Using the unnamed code with PBEsol, we change the biaxial strain in the (0001) plane for NbN (NiAs type) until its volume per atom lies within 0.02 Å³ of 10.31 Å³. You can run the calculation at -0.8, 0, +0.8 and +1.6 %, but at no other setting.

At 0 %, the first result is 10.44 Å³.

So far the result is too high, and stretching a crystal usually gives it more volume. The search therefore moves to −0.8 % and obtains 10.31 Å³. That meets the target 10.31 Å³ within the tolerance. Search complete after two runs.